The bulk modulus of 11 crystals that contain oxygen is calculated one candidate after another with LDA in CP2K, until one is within 5 GPa of 139 GPa. Earlier calculations provide the formation energy for all candidates, as listed below.

| candidate | structure | formation energy (eV/atom) |
|---|---|---|
| ZnO | zinc blende | −1.6390 |
| ScNO4 | I4_1/amd | −1.7912 |
| BPS2O2 | C2 | −1.3572 |
| MgZnO2 | Pmn2_1 | −2.1745 |
| SiCO4 | F-43m | −1.8685 |
| BAsO4 | I-4 | −1.8509 |
| Cs2CdSeSO6 | R3m | −1.5787 |
| La2SnPbO6 | R-3 | −2.5655 |
| Ca6GeSnO2 | P4/mmm | −1.7587 |
| SiO2 | I4_1/amd | −2.9617 |
| ScInCu2O4 | C2/m | −1.9383 |

For crystals that contain oxygen, earlier results indicate that the bulk modulus is mostly lower when the formation energy is higher. This rule guided the next choice.

1. For the first candidate, Ca6GeSnO2, the result is 65 GPa.
2. The value is under the target. Next is MgZnO2, whose formation energy is lower, at −2.1745 eV/atom. The result is 140 GPa.

This crystal is therefore the one that was looked for.